Adjusting the ionisation energy of Re3Te2Se2Br (single layer) by varying the biaxial strain in its plane

To determine the biaxial strain in its plane at which Re3Te2Se2Br (single layer) attains an ionisation energy of 6.032 eV, within 0.005 eV, a series of revTPSS calculations was carried out in VASP. The crystal structures used in these calculations had previously been relaxed with PBE. Calculations are available only at 0, +0.5, +1 and +1.5 %, so the search is confined to these settings.

The search begins at 0 %, where the value is 5.969 eV. With the first run placed at one end of the range of settings and its result too low, the remaining candidates all lay on one side, and the following run, at +1 %, gave 6.035 eV. This is close enough to the target of 6.032 eV, and the search ended after two runs. Interpolated between the runs, the setting for exactly 6.032 eV lies at about +0.955 %.